Which of these 12 crystals that contain aluminium has an effective electron mass of 0.262 mₑ, give or take 0.020 mₑ? We work through them one by one with PBE runs in FLEUR. Structures come from an earlier relaxation with PBEsol.

From earlier calculations we already know the band gap for every candidate. Here they are:

```
candidate   structure  band gap (eV)
BaTaAlPbO6      F-43m            3.4
AlGa2As2P       I-4m2            1.3
AlAgO2       P6_3/mmc            1.6
Sc2AlGaN4        P3m1            2.8
Al3Sb2P         I-4m2            0.9
Li2AlInSe4        I-4            2.3
AlInO3            R3c            2.5
YAlO3        P6_3/mmc            3.7
CaLaAlO4         I4mm            3.1
YScAl2N4         Pmm2            0.8
LuAl2InO6          R3            3.0
KAlAgF5          Pmmm            3.2
```

Among crystals that contain aluminium, a larger band gap mostly goes with a larger effective electron mass in earlier results. We use that to guide the choice.

Starting with KAlAgF5: 0.651 mₑ. Too high, so we chose Al3Sb2P, with a smaller band gap of 0.9 eV. It gives 0.182 mₑ. Drawing a straight line through the two latest points suggests a band gap near 1.3 eV. So next is AlGa2As2P (1.3 eV): 0.086 mₑ. Not what the rule of thumb predicted: AlGa2As2P is further off. Band gap isn't everything here. On to the next. We are below the target. We pick a crystal with a larger band gap. That is Li2AlInSe4, with 2.3 eV, and it gives 0.264 mₑ. This is the crystal we were looking for, found after four runs.